The aim is the share of Hg replaced by Be at which HgS (zinc blende) has a Young's modulus of 58.33 GPa, to within 6.00 GPa. Calculations use PBEsol in VASP. The choice is limited to 0, 25, 50, 75 and 100 %, since calculations are possible at these settings and at no others.

The search begins at 100 %, with a result of 161.48 GPa. The first run used the setting at one end of the range, and its result was too high. Only settings on one side remain, so the next run used 50 %, which gave 82.66 GPa. Drawing a straight line through the last two results puts the target near 35 %. The run at 25 %, the nearest setting, gives 61.87 GPa. The target is met at 25 %, with 61.87 GPa. That took three runs.